A survey of crystals that contain oxygen for a prescribed density

The search covers 14 crystals that contain oxygen, of which one with a density of 10.49 g/cm³, to within 0.20 g/cm³, is required. Each candidate is calculated individually with r2SCAN in VASP 6.6.1.

The mean atomic mass of each candidate, already known, is listed in the following table.

| candidate | mean atomic mass (u) |
|---|---|
| BaSrZrTiO6 (F-43m) | 46.0 |
| ZnCuSn2O6 (R3) | 46.2 |
| ZrHfSn2O8 (P-1) | 52.9 |
| HfTi2VO8 (C2/m) | 37.8 |
| TaWO4 (P-42_1m) | 71.5 |
| NbGaO4 (C2/m) | 37.8 |
| Ba2HfPbO6 (P4/mmm) | 75.6 |
| HfPbO3 (cubic perovskite) | 86.7 |
| BaHfFe2O6 (R32) | 52.4 |
| BaHf2PbO6 (I4mm) | 79.8 |
| IrRuW2O8 (Cmm2) | 65.7 |
| NaNO3 (R-3c) | 17.0 |
| ZrTi3O8 (C222) | 30.2 |
| HfNbO4 (R-3m) | 55.9 |

In earlier results for crystals that contain oxygen, the mean atomic mass and the density mostly rise together, those with a higher mean atomic mass having a higher density. This serves as a guide to the choice.

The search begins with HfTi2VO8, whose density is calculated to be 5.83 g/cm³. Being too low, this value points to a crystal with a higher mean atomic mass. Ba2HfPbO6, with 75.6 u, is calculated next and gives 8.33 g/cm³. Since the value falls short of the target, the next candidate should have a higher mean atomic mass. The choice falls on HfPbO3 (86.7 u), which gives 10.37 g/cm³. The result matches the target of 10.49 g/cm³, so this crystal is the one sought.